# Finding the thickness of a film with (001) faces that gives CsClO4 (F-43m) a target electron affinity

For CsClO4 (F-43m), the thickness of a film with (001) faces is varied until the electron affinity comes to 0.88 eV within 0.04 eV. Runs use SIESTA with PBEsol. Each run must use one of the following settings: 4, 8.1, 12.1 and 16.2 Å.

At 16.2 Å, the first calculation gives 1.63 eV. The first run used an end of the available range and gave a value above the target. Only settings on one side remain, so 12.1 Å is run next. It gives 1.53 eV. The last step moved toward the target without reaching it. At 8.1 Å, further on, the result is 1.40 eV. Since the last step fell short, the next run goes on to 4 Å and gives 0.89 eV. The result lies within the tolerance of the target, and the search stops after four runs.

The following table gives every run in order of execution.

| thickness (Å) | electron affinity (eV) |
|---|---|
| 16.2 | 1.63 |
| 12.1 | 1.53 |
| 8.1 | 1.40 |
| 4 | 0.89 |